Using the unnamed code with r2SCAN, a series of runs is made to locate the biaxial strain in the (10-10) plane at which the mean nearest-neighbour distance of In6As5N (P31m) matches 2.4375 Å to within 0.0009 Å. The available runs are restricted to -1, -0.5, 0, +0.5 and +1 %.

At 0 %, the starting point, the result is 2.4415 Å. It is known that stretching a crystal usually moves its atoms apart. With the present value too high, the search therefore moves to −0.5 %, which returns 2.4370 Å. This is within tolerance of the target, so the search ends here.